Which pressure gives CuO (P4_2/mmc) a change in volume per atom of -4.4 %, within 0.2 %? Calculations with RPBE, carried out in SIESTA 5.4.2, settle this. Runs can be carried out at 2, 4, 6 and 8 GPa, and at no other setting.

At 2 GPa, the first calculation gives -1.7 %. The first run used an extreme setting, and its value was too high. Only settings on one side therefore remain. The next run uses 4 GPa. It gives -3.1 %.

The last two runs define a straight line that meets the target at roughly 5.9 GPa. The setting 6 GPa lies closest to this. It gives -4.5 %. This meets the target of -4.4 % within the tolerance. Three runs were needed in total.